# Finding the strain along [001] under uniaxial stress that gives TaAl2Ni (I-4m2) a chosen Fermi velocity

The task is to find the strain along [001] under uniaxial stress at which the Fermi velocity of TaAl2Ni (I-4m2) reaches 3.23 ×10⁵ m/s, within 0.01 ×10⁵ m/s. Calculations with SCAN in VASP 6.6.1 answer it. Before these calculations, the structures had been relaxed with PBE. Only -4.5, -3, -1.5 and 0 % can be used. Other settings are not available for runs.

The opening run uses 0 %. It yields 3.40 ×10⁵ m/s. The first run used the setting at one end of the range. Its value was too high. Only settings on one side remain. The next run uses -1.5 %. It gives 3.35 ×10⁵ m/s. The last two runs define a straight line. It meets the target near -5.1 %. The run is made at -4.5 %, the nearest setting, and gives 3.24 ×10⁵ m/s. That is close enough to 3.23 ×10⁵ m/s. No further runs are needed.